Task: find the biaxial strain in the (0001) plane at which the volume per atom of In4Se3S (P3m1) reaches 30.306 Å³, within 0.090 Å³. Calculations with MACE-MPA-0+D3(BJ) in MACE answer this. At -2, -1, 0, +1 and +2 % a run is possible, and at no other setting.

Starting at 0 % yields 29.475 Å³. Current value: too low. It is known that stretching a crystal usually gives it more volume. Accordingly, +2 % comes next and gives 30.325 Å³. That is within the tolerance of the target, so the search ends.